Finding the pressure that gives MoN2 (P6_3/mmc) the wanted density

For MoN2 (P6_3/mmc), the pressure is varied until the density is 7.658 g/cm³ within 0.020 g/cm³. Each run is a PBEsol calculation in VASP. We can run at 0, 5, 10, 15 and 20 GPa, nothing in between.

Run one is at 0 GPa and gives 7.369 g/cm³. Next run: 5 GPa, chosen because the value is too low and pressure raises the density. It gives 7.474 g/cm³. Following a straight line through the last two runs, about 13.8 GPa should hit the target. At 15 GPa, the nearest setting available, the result is 7.671 g/cm³. Close enough to 7.658 g/cm³, and the search stops here.

All runs above, in order of execution:

| pressure (GPa) | density (g/cm³) |
|---|---|
| 0 | 7.369 |
| 5 | 7.474 |
| 15 | 7.671 |